### Locating the biaxial strain in the (001) plane at which NaAg3I4 (P-43m) reached the desired mean nearest-neighbour distance

For NaAg3I4 (P-43m), the aim was to find the biaxial strain in the (001) plane at which the mean nearest-neighbour distance came to 2.826 Å, to within 0.001 Å. This was done by calculations with PBEsol, using VASP. Calculations could be performed at -1.5, -0.75, 0, +0.75 and +1.5 %, and at these settings alone.

The first run, at +0.75 %, gave 2.830 Å. So far the result had been too high. It is known that stretching a crystal usually moves its atoms apart. The search therefore moved to 0 %, and this gave 2.829 Å. By a linear estimate through the last two points, the target lay at about −2.25 %. At −1.5 %, the nearest setting that could be used, the result was 2.823 Å. The last two runs, joined by a straight line, pointed to about −0.75 %. The next run was therefore made at −0.75 %, the nearest setting available, and gave 2.826 Å. With this value inside the tolerance, the search was complete after four runs.